The task: find the strain along [100] under uniaxial stress that gives Ir2RuWO8 (Cmm2) a density of 10.101 g/cm³, within 0.007 g/cm³. We calculate with PBEsol in VASP 6.6.1. The runs exist for 0, +1, +2 and +3 %, and for no other settings.

Run one uses 0 % and yields 10.238 g/cm³. Here stretching a crystal usually lowers its density. Our result is too high, so +1 % is the sensible next step. It yields 10.198 g/cm³.

Fit a straight line to the last two points. It predicts the target at about +3.4 %. At +3 %, the nearest setting, we obtain 10.097 g/cm³. That is close enough to 10.101 g/cm³, and we stop here after three runs.